# Finding the pressure at which WMoO6 (I4/mmm) reaches a target volume per atom

The question is at what pressure the volume per atom of WMoO6 (I4/mmm) equals 13.379 Å³, give or take 0.030 Å³. Each run is a PBEsol calculation in Quantum ESPRESSO. Keep in mind that runs are restricted to 0, 2.5, 5 and 7.5 GPa.

The first run, at 0 GPa, gives 13.710 Å³. So far the result is too high. We know that pressure lowers the volume per atom. That points to 5 GPa, which gives 13.427 Å³. The direction is right but the step was too short. Going further, to 7.5 GPa, gives 13.299 Å³. No available setting hits 13.379 Å³. It lies between the results of the neighbouring settings 5 GPa and 7.5 GPa, and both miss the tolerance. Closest is 5 GPa at 13.427 Å³. By linear interpolation, the target would be reached at about 5.9 GPa.